We have 11 films with (11-20) faces that contain tellurium and want one with an electron affinity of 4.07 eV, give or take 0.03 eV. Each candidate gets its own r2SCAN calculation in VASP. A prior relaxation with PBE fixes the crystal structures used here. Earlier work has calculated the band gap for all candidates. The table lists them.

| candidate | crystal structure | film | band gap (eV) |
|---|---|---|---|
| Pb2TeSe(11-20) | R-3m | 9.0 Å | 1.315 |
| ZnTe(11-20) | wurtzite | 10.9 Å | 2.349 |
| Cd2TeSe(11-20) | P3m1 | 9.1 Å | 1.844 |
| MgCd2Te3(11-20) | P3m1 | 9.3 Å | 2.149 |
| Pb3TeSeS(11-20) | P3m1 | 4.4 Å | 1.817 |
| Cd2TeS(11-20) | – | 8 Å, Te at the surface | 2.239 |
| GeTe(11-20) | R3m | 8.4 Å | 0.837 |
| GaInTe2(11-20) | R-3m | 8.6 Å | 0.331 |
| CdTe(11-20) | wurtzite | 11.6 Å | 1.832 |
| Cd5Te4S(11-20) | R3m | 6.9 Å | 1.835 |
| BeTe(11-20) | wurtzite | 16.0 Å | 2.583 |

The search draws on a trend in earlier results for films with (11-20) faces that contain tellurium. Those with a larger band gap mostly show a smaller electron affinity. Pb3TeSeS(11-20) goes first, with an electron affinity of 3.22 eV. Since the value lies below the target, we choose GeTe(11-20) for its smaller band gap, 0.837 eV. Its result is 4.06 eV. This is the crystal the search is after, found after two runs.